This entry tracks a search for the share of O replaced by N that brings the lattice parameter a of SiO2 (Ima2) to 9.9370 Å, within 0.0080 Å, using PBEsol calculations in VASP. Bear in mind that we can only look at 0, 4.17, 6.25 and 12.5 %, since those are the settings for which runs can be done here.

The search begins at 4.17 %, which gives 9.9138 Å. This falls short of the target, but a single run cannot tell which way to go. A second run at 12.5 % gives 10.0789 Å. From the last two runs, a linear estimate places the target at about 5.3 %. At 6.25 %, the closest available setting, the result is 9.9333 Å. That is close enough to the target of 9.9370 Å, and the search ends.